# Uniaxial stress of LiInO2 (I4_1/amd) as a function of strain along [001] under uniaxial stress

For LiInO2 (I4_1/amd), the strain along [001] under uniaxial stress is varied until the uniaxial stress lies within 0.100 GPa of -0.713 GPa. The uniaxial stress at each setting is calculated with LDA in VASP. Runs are available only at -2, -1, +1 and +2 %.

We begin at +1 % and obtain 0.637 GPa. Because more stretching needs more tensile stress, a value that is too high calls for a move toward -1 %. That run gives -0.668 GPa. This meets the target of -0.713 GPa within the allowed deviation. No further runs are needed.